**Tuning the mean nearest-neighbour distance of Ta3N5 (Cmcm) by strain along [100] under uniaxial stress**

Task: find the strain along [100] under uniaxial stress at which Ta3N5 (Cmcm) has a mean nearest-neighbour distance of 1.9911 Å (tolerance 0.0010 Å). Calculations are run with PBEsol in VASP. Runs are possible only at the following settings: -3, -1.5, 0, +1.5 and +3 %.

A first run at 0 % gives 1.9959 Å.

The value so far is too high. Since stretching a crystal usually moves its atoms apart, the next setting was taken on the side this indicates: −3 %, which gave 1.9847 Å.

A straight line through the last two runs reaches the target at about −1.3 %. The nearest available setting, −1.5 %, gives 1.9904 Å.

The value is within the tolerance, and the search was stopped here, after three runs.

The runs are summarised in the following table, in order of execution.

```
strain (%)  mean nearest-neighbour distance (Å)
0                                        1.9959
−3                                       1.9847
−1.5                                     1.9904
```